Searching among crystals of four elements for a crystal with a chosen mean nearest-neighbour distance

This search looks among 15 crystals of four elements for a mean nearest-neighbour distance of 2.067 Å within 0.030 Å. Each candidate is calculated in turn with SevenNet-l3i5 in SevenNet 0.13.0. For all candidates the mean atomic mass is known in advance, as the table shows.

```
candidate    structure  mean atomic mass (u)
HfSi2GeO8        I-4m2                 36.27
MgAl4SnO8         C2/m                 27.07
BaCaZr2O6         P4mm                 45.59
LuYTa2O8            P2                 62.81
K2BiSbTe4         C2/m                114.92
Zr3AlMo2N6        P3m1                 48.05
ZrTiSn2O6       P4/mmm                 47.25
TaNbVSi6            P2                 54.81
La2YCu3O6         C2/m                 54.45
Co8CuAg2Ir          Pm                 78.58
Hf3Ta3C2N           P3                124.04
ScTaSiGe        Pmc2_1                 81.66
Cs2CdCl3F         I4mm                 71.94
AlAgTeS     I2_12_12_1                 73.63
In2AuPtGe2        R-3m                127.83
```

In earlier results for crystals of four elements, mean atomic mass and mean nearest-neighbour distance mostly rise together: a higher mean atomic mass goes with a larger mean nearest-neighbour distance. This guides the choice.

The first candidate is HfSi2GeO8, with a mean nearest-neighbour distance of 1.708 Å.

Too low. Next is LuYTa2O8, whose mean atomic mass of 62.81 u is higher, with a result of 1.988 Å.

Joining the last two results by a straight line gives a mean atomic mass of about 70.30 u. Cs2CdCl3F, with 71.94 u, is nearest among those left and yields 2.676 Å.

With three runs completed, the search comes to an end without finding the wanted crystal. Both the results and the rule behind the search point to a mean atomic mass between 62.81 u and 71.94 u. Among the candidates not yet computed, none has a value in that interval. The best result remains LuYTa2O8's, with 1.988 Å.